# K2PtC2 (P-3m1): setting the band gap by biaxial strain in the (11-20) plane

The question is which biaxial strain in the (11-20) plane brings the band gap of K2PtC2 (P-3m1) to 0.93 eV, within 0.01 eV. Calculations with PBEsol in VASP answer it. The set of possible settings is limited to 0, +1.5, +3 and +4.5 %.

Starting at 0 % yields 0.86 eV.

The first setting lay at the edge of the range. The resulting value was too low. The search could only continue in one direction. It continued with +1.5 %. The value there is 0.93 eV. This meets the target of 0.93 eV within the tolerance. The search stops after two runs.